A screen of crystals of four elements for a target band gap

Among 9 crystals of four elements, we look for one with a band gap of 2.62 eV, within 0.09 eV, calculating the band gap with mBJ in VASP 6.6.1 for one candidate at a time. The crystal structures had been relaxed with PBEsol before these calculations. We start from the mean atomic mass, known in advance for all candidates:

| candidate | structure | mean atomic mass (u) |
|---|---|---|
| Li2BiAsO6 | R3 | 39.38 |
| ScNbSi2O8 | I-4m2 | 26.84 |
| Ba2HfTiO6 | Amm2 | 59.70 |
| Ge6TeSe3S2 | P1 | 72.03 |
| Sc2AlGaN4 | Cm | 30.33 |
| KLaHf2O6 | Fm-3m | 63.10 |
| GaPN2O | Cm | 28.94 |
| Sr2HfPbO6 | P4/mmm | 65.69 |
| Mg2HfTiO6 | I4mm | 37.10 |

Earlier work on crystals of four elements shows that their mean atomic mass and band gap mostly move in opposite directions: a higher mean atomic mass tends to mean a smaller band gap. This informs our choice.

We begin with Li2BiAsO6, whose band gap comes out at 2.84 eV.

To bring the result down, we pick a crystal with a higher mean atomic mass, namely Ba2HfTiO6 (59.70 u), and obtain 3.57 eV.

The result for Ba2HfTiO6 moved away from the target, against the rule of thumb, so the mean atomic mass is not all that matters here. We continue the search. Since the value is too high, the next candidate should have a higher mean atomic mass. We chose Ge6TeSe3S2, with 72.03 u, and found 0.38 eV.

Drawing a straight line through the last two points, we expect the target at a mean atomic mass of roughly 63.37 u. KLaHf2O6, at 63.10 u, is the nearest of those remaining and gives 2.57 eV.

That result lies within the tolerance, which makes this crystal the one sought. The search took four runs in total.